The task is to find, among 9 crystals of space group Pmc2_1, a crystal whose density is 6.34 g/cm³ within 0.20 g/cm³. Calculations with MACE-MPA-0 in MACE treat one candidate after another. The candidates and their known mean atomic masses are as follows.

```
candidate    mean atomic mass (u)
FeCo2WP2                     69.9
ZrHfPdPtSi2                 104.6
ZrTiSi2                      48.8
Ni2SiGe                      54.5
ScNbO4                       33.6
HgSiH2O4                     36.8
LaLuB8                       40.0
HgSnH2O4                     48.2
HgGeH2O4                     42.4
```

For crystals of space group Pmc2_1, previous calculations show a trend: the mean atomic mass and the density mostly rise together. A higher mean atomic mass therefore suggests a higher density.

The calculation for HgGeH2O4, the first candidate, gives 6.86 g/cm³.

To lower the result, we choose HgSiH2O4, whose mean atomic mass of 36.8 u is lower. The calculation gives 6.46 g/cm³.

That settles the search: this crystal is the one wanted.